Finding a crystal with a given Debye temperature among crystals of space group Immm

Which of 10 crystals of space group Immm has a Debye temperature of 406.9 K, within 7.0 K? We calculate the Debye temperature with EAM in LAMMPS, one candidate at a time. From earlier calculations we already know the volume per atom of every candidate, as the following table shows.

| candidate | volume per atom (Å³) |
|---|---|
| Fe3Co | 11.535 |
| Ni5Pd2 | 12.208 |
| ReW3 | 15.141 |
| Ta2WMo | 16.743 |
| Ni2Pd | 12.412 |
| Fe2NiCu2 | 11.667 |
| Ni2Au | 12.986 |
| CoNi5Pt2 | 11.541 |
| Ag2Mo | 17.308 |
| AlCu2Ag2 | 15.206 |

The choice is guided by earlier results for crystals of space group Immm, in which a larger volume per atom mostly goes with a lower Debye temperature.

The first candidate is Fe3Co, and its Debye temperature comes out as 447.8 K.

Since the result is above the target, the next candidate should have a larger volume per atom. We choose Ni2Au (12.986 Å³), which gives 226.8 K.

A linear estimate from the last two results places the target near a volume per atom of 11.804 Å³. The nearest remaining candidate is Fe2NiCu2 (11.667 Å³), which yields 330.6 K.

The value is too low. CoNi5Pt2, whose volume per atom is smaller at 11.541 Å³, comes next and gives 332.9 K.

After four runs, we stop the search without having found the crystal we were looking for. The rule we followed, together with the values obtained so far, places the wanted volume per atom between 11.535 Å³ and 11.541 Å³. No candidate left on the list lies in that interval. The nearest value we obtained was 447.8 K, for Fe3Co.